### Search over the share of Ti replaced by Ta for a target maximum zone-centre vibration frequency of TiSi2 (Fddd)

Calculations with PBEsol in the unnamed plane-wave code are used to find the share of Ti replaced by Ta at which TiSi2 (Fddd) has a maximum zone-centre vibration frequency of 441.17 cm⁻¹, to within 0.90 cm⁻¹. No settings other than 0, 25, 50, 75 and 100 % were considered in the runs.

Starting at 75 %, a value of 423.64 cm⁻¹ is obtained. The value is too low. Since one run does not show which way to go, a second run is made at 50 %, giving 428.73 cm⁻¹. Since the last step fell short, the setting is moved further in the same direction, to 25 %. This yields 439.05 cm⁻¹. The setting is moved on in the same direction to 0 %, as the last step was too short. The result is 441.27 cm⁻¹. This is within the tolerance, and the search is ended.